Selection of a crystal with a chosen minimum direct gap from crystals that contain sulfur

The goal is a crystal with a minimum direct gap of 0.792 eV, within 0.100 eV, from among 10 crystals that contain sulfur. Each candidate is computed separately using LDA in Elk 10.4.9. Prior to the calculations, each structure was relaxed using r2SCAN.

The mean atomic mass of each candidate is already known and is listed below.

```
candidate	structure	mean atomic mass (u)
Pb2SeS	P4/mmm	131.36
Sr2Au2SeSF2	P4mm	89.78
TiSn3S8	R-3m	55.04
ZrS2	P4_2/nmc	51.78
CdS	wurtzite	72.23
MgS	rock salt	28.18
SrS	rock salt	59.84
PtS	P4_2/mmc	113.57
Pb3Se2S	Immm	135.27
CuCSN	R3m	30.41
```

The choice is guided by earlier results for crystals that contain sulfur. In these, a higher mean atomic mass mostly accompanies a smaller minimum direct gap.

1. The calculation for MgS, the first candidate, yields 3.522 eV.
2. The result exceeds the target. The next candidate should have a higher mean atomic mass, and PtS, at 113.57 u, is chosen. It yields 0.330 eV.
3. The last two results, taken on a straight line, point to a mean atomic mass near 101.21 u. The next candidate is therefore Sr2Au2SeSF2, at 89.78 u, which gives 0.193 eV.
4. The result for Sr2Au2SeSF2 moved away from the target, against the rule of thumb. The mean atomic mass is evidently not all that counts. The search continues. To raise the value, a candidate with a lower mean atomic mass is taken: SrS, at 59.84 u. The result is 2.770 eV.
5. A straight line through the last two results puts the target at a mean atomic mass of about 82.82 u. Of the remaining candidates, CdS is nearest, with 72.23 u. It gives 0.880 eV.

The search is complete. This crystal is the one that was looked for.